# A search for a set surface energy across films that contain cadmium

Among 14 films that contain cadmium, we look for one whose surface energy equals 0.34 J/m² within 0.05 J/m². The unnamed code calculates the surface energy at the r2SCAN level for one candidate at a time. Earlier calculations supply the mean nearest-neighbour distance for every candidate. The table collects these values.

| candidate | crystal structure | film | mean nearest-neighbour distance (Å) |
|---|---|---|---|
| CdAg2SiS4(100) | I-42m | 11.0 Å | 2.25 |
| BeCdHgSe3(11-20) | P3m1 | 8.1 Å | 2.41 |
| CdSiBi2(110) | I-42d | 6.9 Å | 2.71 |
| ScInCdO4(11-20) | R3m | 7.0 Å | 2.07 |
| Na2CdSi(110) | F-43m | 7.4 Å | 2.89 |
| Zn4CdTeSe4(010) | Imm2 | 6.2 Å | 2.46 |
| MgCd5SeS5(10-10) | P31m | 18.6 Å | 2.50 |
| Cd5Se4S(100) | Imm2 | 6.5 Å | 2.56 |
| CsCd4P3(11-20) | R-3m | 10.9 Å | 2.71 |
| Cd2SiO4(010) | Pbam | 14.6 Å | 1.92 |
| MgCdO2(10-10) | R-3m | 5.4 Å | 1.99 |
| CdGeAsP(11-20) | R3m | 10.2 Å | 2.41 |
| InCdSbS(11-20) | R3m | 4.4 Å | 2.56 |
| CdCN2(10-10) | R-3m | 6.1 Å | 1.45 |

Among films that contain cadmium, those with a larger mean nearest-neighbour distance mostly have a lower surface energy, according to earlier results. We use this to choose the next candidate. The first candidate is Zn4CdTeSe4(010), with a surface energy of 0.41 J/m². Too high. The next choice is MgCd5SeS5(10-10), with a larger mean nearest-neighbour distance of 2.50 Å, and it returns 0.43 J/m². Contrary to the guiding rule, MgCd5SeS5(10-10) lands further from the target. The mean nearest-neighbour distance does not decide the outcome alone, and we go on. To bring the value down, we pick a crystal with a larger mean nearest-neighbour distance, InCdSbS(11-20) at 2.56 Å. It gives 0.30 J/m². The result lies within the tolerance, so this is the crystal we look for, found after three runs.